### Locating the biaxial strain in the (001) plane that yields the required density in W3Si4Ge2 (Cm)

At which biaxial strain in the (001) plane does the density of W3Si4Ge2 (Cm) come to 10.34 g/cm³, within 0.02 g/cm³? Calculations with r2SCAN, run in VASP 6.6.1, are used to find out. Results can only be obtained for 0, +0.75, +1.5 and +2.25 %.

The initial calculation, at +0.75 %, returns 10.57 g/cm³.

At this stage the result is too high. It is known that stretching a crystal usually lowers its density, so the search moved to +1.5 %, which gave 10.45 g/cm³.

On a linear estimate from the two latest runs, the target lies near +2.19 %. The nearest setting is +2.25 %, giving 10.33 g/cm³.

This meets the target within the tolerance, so the search is complete after three runs.